For TiTe (CsCl type), the volume per atom is sought at which the pressure equals -13.2 GPa within 0.2 GPa. The search uses PBE as implemented in the unnamed code. Calculations can be run only at the following settings: 22.501, 22.98, 24.416, 24.895, 25.374 and 25.658 Å³.

The search begins at 24.416 Å³, where the value is -11.8 GPa.

The value so far is too high. Since a smaller volume means a higher pressure, the next setting lies on the side this indicates, and 25.658 Å³ gives -13.3 GPa.

This is within tolerance of the target, so the search ends here.